**Finding the share of Si replaced by Ge that gives Si (diamond) a chosen lattice parameter c**

The task is to find the share of Si replaced by Ge at which the lattice parameter c of Si (diamond) reaches 5.521 Å, within 0.010 Å. We answer this with LDA calculations in CP2K. Calculations are available only at the following settings: 0, 25, 50, 75 and 100 %.

The search begins with a run at 0 %, which gives 5.385 Å. Since the first run already sat at one end of the range and fell short, the search can only continue in one direction. The next run uses 25 % and returns 5.427 Å. The linear estimate from the last two runs is about 81 %, so the next run is at 75 %, the nearest available setting. It gives 5.525 Å. With that, the target is reached within the tolerance and the workflow stops.

Here is the full list of runs, kept in the same order as they were made.

| share replaced (%) | c (Å) |
|---|---|
| 0 | 5.385 |
| 25 | 5.427 |
| 75 | 5.525 |